Search over thickness of a film with (100) faces for a target mean nearest-neighbour distance of TiW (Cmmm)

The target was a mean nearest-neighbour distance of 2.755 Å, within 0.001 Å, for TiW (Cmmm), to be reached by choosing the thickness of a film with (100) faces. The calculations were done with EAM in LAMMPS 22 Jul 2025. Only 6.3, 7.9, 9.4 and 11 Å were available as settings for the runs.

The starting point was 7.9 Å, where the value came out as 2.759 Å. The result lay above the target, and a second point was needed to find the direction. At 6.3 Å the value was 2.755 Å. The result matched the target of 2.755 Å within the tolerance, and no further runs were made.